The aim is a volume per atom of 16.82 Å³ (tolerance 0.10 Å³) for Au2SnPbO4 (P-3m1), to be reached by adjusting the pressure. All runs are carried out with VASP 6.6.1 at the PBE level. No settings other than 0, 2.5, 5 and 10 GPa are available for runs.

The initial run is carried out at 0 GPa and gives 17.69 Å³. So far the value is too high. It is known that pressure lowers the volume per atom, and the search is therefore moved to 5 GPa, where 16.62 Å³ results. As the target is enclosed by the runs at 0 GPa and 5 GPa, the intermediate setting 2.5 GPa is chosen. It gives 17.11 Å³. No available setting gives a result within the tolerance. The target of 16.82 Å³ lies between the results for 2.5 GPa and 5 GPa, which are neighbouring settings, but neither result is close enough. The closest is obtained at 5 GPa, with 16.62 Å³. A straight line between the two results reaches the target at about 4.0 GPa.